**Exercise: finding a target ionisation energy among films that contain selenium**

Which of 8 films that contain selenium has an ionisation energy of 8.0 eV, to within 0.1 eV? The ionisation energy is calculated for one candidate at a time, with HISS+SOC in the unnamed code. Structural relaxation was done beforehand, with HSE06.

The following table gives the band gap for each candidate, as found in earlier calculations.

```
candidate	crystal structure	film	band gap (eV)
Zn4CdTeSe4(11-20)	R3m	8.2 Å	2.65
Bi2SeO6(110)	Ccce	10.7 Å	4.20
Ag2SnTe2Se(010)	Cmc2_1	6.7 Å	1.75
Ag2SnSeS2(100)	Cmc2_1	12.2 Å	2.27
GaCdSbSe(11-20)	R3m	6.5 Å	1.63
ScInSe2(11-20)	R3m	5.7 Å	1.81
Mg2ZnSe2S(100)	Cmc2_1	6.2 Å	3.91
SrAgBiSe3(010)	P2_1/m	10.4 Å	1.89
```

To guide the choice, we rely on earlier results for films that contain selenium: where the band gap is larger, the ionisation energy is mostly higher as well.

We start with Mg2ZnSe2S(100). Its ionisation energy is calculated to be 6.7 eV. This is too low, so the next candidate should have a larger band gap: Bi2SeO6(110), with 4.20 eV. It gives 8.0 eV. That matches the target of 8.0 eV within the tolerance, and the search is complete after two runs.